Determination of the pressure at which TiC (rock salt) attains a target product of resistivity and mean free path

The aim was to find the pressure for which the product of resistivity and mean free path of TiC (rock salt) equals 24.037 ×10⁻¹⁶ Ω m² to within 0.030 ×10⁻¹⁶ Ω m². To this end, AM05 calculations were run with VASP 6.6.1. The accessible settings are restricted to 0, 3, 6 and 9 GPa, and no runs are possible at any other value.

Initially, 3 GPa was used, and 23.938 ×10⁻¹⁶ Ω m² was obtained. The first value lies below the target. To establish which way to proceed, a second run was carried out at 6 GPa. The result was 23.602 ×10⁻¹⁶ Ω m². The value moved away from the target with the last step. A run at 0 GPa, on the opposite side, gave 24.035 ×10⁻¹⁶ Ω m². With 24.035 ×10⁻¹⁶ Ω m² at 0 GPa, the target of 24.037 ×10⁻¹⁶ Ω m² is met. The search required three runs.

In the table below, each run described above is given in the order of execution.

```
pressure (GPa)  resistivity × mean free path (×10⁻¹⁶ Ω m²)
3                                                   23.938
6                                                   23.602
0                                                   24.035
```